Crystals that contain lead screened for a target minimum direct gap

We look for a crystal with a minimum direct gap of 0.51 eV, within 0.08 eV, among 13 crystals that contain lead. Candidates are calculated one at a time with PBEsol, using GPAW.

The following table gives the formation energy of the candidates, based on earlier calculations.

```
candidate   structure  formation energy (eV/atom)
Pb3Te2Se        P-6m2                       −0.36
Pb6TeS5          P3m1                       −0.38
SrHfSnPbO6     P4/mmm                       −2.41
Hg4Pb4SeS7         Cm                       −0.26
CdPbSe2            Cm                       −0.41
NbAlPb2O6       Fm-3m                       −2.21
CsPbI2Cl         Pmmm                       −1.28
TlPbBr3          Pnma                       −0.99
NaPb2BiO6        P4mm                       −1.03
KPb2PCl2        P-6m2                       −0.91
Sr2ZrPbO6       Fm-3m                       −2.53
BePbSeS          P3m1                       −0.49
Ca3PbO4          C2/m                       −2.49
```

For crystals that contain lead, earlier results indicate that the minimum direct gap is mostly smaller where the formation energy is higher. The choice of candidates follows this trend.

A first calculation for BePbSeS gives a minimum direct gap of 0.67 eV.

The result is above the target. We therefore move to a crystal with a higher formation energy, namely Pb3Te2Se (−0.36 eV/atom), which gives 0.50 eV.

This crystal meets the requirement, and the search ends here.